PBEsol calculations in VASP 6.6.1 are run one candidate at a time to find which of 10 crystals of space group P4/mmm has a longitudinal speed of sound of 5.8 km/s, within 0.2 km/s.

From earlier calculations, the mean nearest-neighbour distance is known for every candidate:

```
candidate  mean nearest-neighbour distance (Å)
ZrZn2In                                 2.9144
WS2O                                    2.1128
TiNiSi4                                 2.3850
Ti3Ni2Mo                                2.6025
Sc5InN6                                 2.2244
Cs2HF                                   3.0307
TiInN2                                  2.2035
Hf2NiRu                                 2.7401
CaPbTe2                                 3.1903
LaScAl2O6                               1.9820
```

Earlier results for crystals of space group P4/mmm show that those with a larger mean nearest-neighbour distance mostly have a lower longitudinal speed of sound, and this guides the choice.

The first candidate is Cs2HF, with a longitudinal speed of sound of 2.6 km/s.

TiNiSi4 follows, as its mean nearest-neighbour distance of 2.3850 Å is smaller and the last result was too low. The result is 8.2 km/s.

The last two results, joined by a straight line, suggest a mean nearest-neighbour distance near 2.6617 Å. Next is Ti3Ni2Mo (2.6025 Å), the closest remaining, with 5.8 km/s.

Here the result falls within the tolerance, identifying this crystal as the one looked for.